### Search for a target elastic constant C12 among elemental crystals

We looked for an elastic constant C12 of 73.5 GPa, within 3.0 GPa, among 12 elemental crystals. One candidate at a time was calculated with PET-MAD-S 1.6 in UPET 0.3.1. The following table reports, for each candidate, the volume per atom obtained in earlier calculations.

```
candidate,volume per atom (Å³)
Mg (bcc),22.492
Sn (P6_3/mmc),35.574
Ti (P6/mmm),17.124
Ge (Pm-3m),19.132
Sc (fcc),25.380
Ag (hcp),17.470
Fe (hcp),9.836
In (bcc),26.424
Al (P6_3/mmc),15.986
Ge (diamond),23.007
Sn (Pm-3m),28.633
Rb (bcc),93.689
```

Among elemental crystals, a larger volume per atom mostly goes with a lower elastic constant C12, according to earlier results. We use this to guide the search.

Ge (Pm-3m) was calculated first and gave an elastic constant C12 of 25.2 GPa. With the result below the target, we turned to Fe, whose volume per atom of 9.836 Å³ is smaller. It yielded 154.4 GPa. A linear estimate from the last two results places the target near a volume per atom of 15.657 Å³. The closest remaining candidate is Al (15.986 Å³), which gave 72.3 GPa. It is therefore the crystal that was looked for. The search required three runs.